## Crystal selection by effective hole mass among crystals of space group P6_3mc

The question is which of 9 crystals of space group P6_3mc has an effective hole mass equal to 0.288 mₑ to within 0.040 mₑ. Candidates are calculated one after another with PBE, using CP2K. The band gap of each candidate, known from earlier calculations, is listed below.

```
candidate  band gap (eV)
CaHClO              5.20
CdS                 1.05
Ga2InN3             0.47
VInC2               0.53
TaInC2              0.67
Al2BN3              4.40
MnZn4S5             0.67
ZnS                 1.99
Al2GaN3             3.07
```

Selection rule, valid for crystals of space group P6_3mc: a larger band gap mostly indicates a larger effective hole mass, according to earlier results. The search begins with Al2BN3, which gives 0.763 mₑ. Since the value exceeds the target, the search moves to a smaller band gap. ZnS, at 1.99 eV, gives 0.391 mₑ. Joining the last two results by a straight line gives a band gap of about 1.32 eV for the target. The closest candidate left is CdS, at 1.05 eV, which yields 0.302 mₑ. This is the crystal that was looked for. No further candidates are examined.